# Solution: tuning the band gap of NaH2N (Fddd) through the strain along [001] under uniaxial stress

Question: for which strain along [001] under uniaxial stress is the band gap of NaH2N (Fddd) equal to 5.098 eV, within 0.004 eV? I settle it with calculations at the mBJ level in VASP 6.6.1. All structures were first relaxed with PBEsol, and I used them as they were. Runs are only possible at 0, +1.5, +3 and +4.5 %.

The first run, at +3 %, gives 5.154 eV. Since the result is too high and a single run shows no direction, I add a run at +4.5 %. It yields 5.178 eV. I draw a straight line through the last two results. It meets the target near -0.5 %, so I run at 0 %, the closest setting, and get 5.097 eV. With this I have met the target of 5.098 eV after three runs.

Here is the full list of runs, kept in the order I ran them.

| strain (%) | band gap (eV) |
|---|---|
| 3 | 5.154 |
| 4.5 | 5.178 |
| 0 | 5.097 |